### Screening crystals that contain aluminium for a target band gap

We look for a crystal with a band gap of 1.764 eV, within 0.100 eV, among 13 crystals that contain aluminium. Each candidate is calculated separately with rev-vdW-DF2, using VASP.

Previous calculations supply the mean nearest-neighbour distance of all candidates, as shown in the table below.

| candidate | structure | mean nearest-neighbour distance (Å) |
|---|---|---|
| AlB2As3 | Cmcm | 2.0323 |
| AlCo3C | Pm-3m | 2.0048 |
| AlFeBi2O6 | Pmm2 | 1.9467 |
| Al3InB2N6 | Cm | 1.6687 |
| AlCo | R-3m | 2.4747 |
| AlB7As8 | Pmm2 | 1.9917 |
| AlHO2 | Cmc2_1 | 1.4511 |
| Al4B2Sb3N3 | P3m1 | 2.1197 |
| AlSe | P-6m2 | 2.4673 |
| Al2In2AsN3 | P3m1 | 2.0951 |
| AlB4SbN4 | Cm | 1.5511 |
| Al3B5N8 | C2 | 1.5378 |
| AlAs | rock salt | 2.6484 |

Previous work on crystals that contain aluminium indicates that a larger mean nearest-neighbour distance usually accompanies a smaller band gap. This relation helps decide which candidate to try next.

For AlAs, the first candidate, the result is 0.000 eV. The value is below the target. The next candidate therefore has a smaller mean nearest-neighbour distance: Al2In2AsN3, at 2.0951 Å, gives 0.000 eV. To raise the value toward the target, we move to a smaller mean nearest-neighbour distance with AlB4SbN4, whose mean nearest-neighbour distance is 1.5511 Å. Its result is 0.000 eV. The result lies below the target, so the next choice is AlHO2, with a smaller mean nearest-neighbour distance of 1.4511 Å. This gives 5.331 eV. A straight line through the last two results puts the target at a mean nearest-neighbour distance of about 1.5180 Å. Of the candidates left, Al3B5N8 (1.5378 Å) comes nearest, and it gave 2.990 eV. What the results and the search rule suggest is a crystal with a mean nearest-neighbour distance from 1.5378 Å to 1.5511 Å. No candidate that has not yet been tried lies in that interval. The search is therefore closed after five runs without a match, and the closest value reached was that of Al3B5N8, at 2.990 eV.